**Which biaxial strain in the (111) plane gives Si (diamond) the wanted strain normal to the plane**

The question was at which biaxial strain in the (111) plane the strain normal to the plane of Si (diamond) reached 0.4 %, within 0.1 %. We answered it with PBE calculations in CP2K 2026.2. The available settings were -2, -1, +1 and +2 %. No others could be used.

We started at −2 %. The result was 0.8 %.

We had a value that was too high. The physics was clear: a crystal that is stretched in a plane usually gets thinner across it. So −1 % came next. Its result was 0.4 %. The result was close enough to the target of 0.4 %. The search ended after two runs.